# Target transverse strain of Si2Ge3Sn (Imm2): scan over strain along [001] under uniaxial stress

The question was at which strain along [001] under uniaxial stress the transverse strain of Si2Ge3Sn (Imm2) would come to -0.286 %, with a tolerance of 0.030 %. Calculations with PBEsol in GPAW were used to answer it. Calculations were possible only at -1, -0.5, +0.5 and +1 %, so the search was restricted to these settings.

Starting at -0.5 %, the calculation returned 0.147 %. The value at that point was too high. Since a crystal that is stretched in one direction usually shrinks across it, the next run used +1 %, which gave -0.285 %. This met the requirement, and no further runs were made.